We ask at which pressure the lattice parameter c of SrSc2SnO6 (R32) reaches 14.053 Å, within 0.030 Å. We answer this with PBE calculations in VASP. Calculations are available only at 0, 4, 8 and 12 GPa.

Our first run uses 12 GPa and returns 13.627 Å. The result to date is too low. The next step follows from the fact that pressure usually shortens the lattice parameters. Setting 8 GPa gives 13.820 Å. We draw a straight line through the last two results. It reaches the target at about 3.2 GPa. At 4 GPa, the nearest option, we obtain 14.042 Å. It matches 14.053 Å within the tolerance. The search ends after three runs.